The question addressed here is what pressure gives Zr2HfTiO8 (Pmm2) a density of 6.971 g/cm³, allowing a deviation of 0.020 g/cm³. It is answered by calculations with CHGNet 0.3.0 in the chgnet package. The available settings are limited to 0, 3, 6 and 12 GPa.

Starting at 12 GPa, the calculation returns 7.232 g/cm³. So far the value is too high. It is known that pressure raises the density. The search therefore continues with 3 GPa, and the result is 6.977 g/cm³. The tolerance is satisfied with this run, which concludes the search after two runs.